We want to know at which biaxial strain in the (100) plane the minimum direct gap of Zn5CdS6 (Cm) comes to 1.913 eV, give or take 0.010 eV. The calculations were done with PW91 in SIESTA. The crystal structures were relaxed beforehand with a different method, PBE. I should say that runs are possible at 0, +0.8, +1.6 and +2.4 % and at nothing in between.

The first run, at 0 %, gave 1.946 eV. Next comes +1.6 %, with a result of 1.842 eV. The reason for this choice is that the first run, at an end of the available settings, gave a value that was too high, which leaves only one side open.

A straight line through the last two runs reaches the target at about +0.51 %. The nearest setting available is +0.8 %, which gave 1.916 eV. That meets the target within the tolerance, so there was no need to go further. In all, the search used three runs.